My aim was a crystal with a formation energy of -0.307 eV/atom, within 0.070 eV/atom, chosen from 13 crystals of space group I-4. I calculated each candidate's formation energy in turn with PBEsol in VASP 6.6.1. Before choosing, it helps to look at the mean nearest-neighbour distance of the candidates, which earlier calculations have already supplied. The table below gathers them.

```
candidate,mean nearest-neighbour distance (Å)
WMoPb2O8,1.92
CdAgAuSiS4,2.28
NaGaSnS4,2.37
InTlAg2S4,2.50
In2CuAgS4,2.36
HfZnCu2S4,2.30
AlGaAu2Se4,2.46
SrCaNbGaO6,2.08
ZnHgSiSe4,2.38
Hg2GeSnAs4,2.53
AlGa4N5,1.92
SiGeSn2O8,1.79
AgMo2BiO8,1.90
```

For crystals of space group I-4, earlier results show a clear tendency: a larger mean nearest-neighbour distance mostly comes with a higher formation energy. I let this guide the choice. The first candidate is Hg2GeSnAs4, and its formation energy comes out as 0.021 eV/atom. The result is above the target, so I picked AlGaAu2Se4, whose mean nearest-neighbour distance is smaller at 2.46 Å. It gives -0.362 eV/atom. With this, the search is over: this crystal is the one I was after.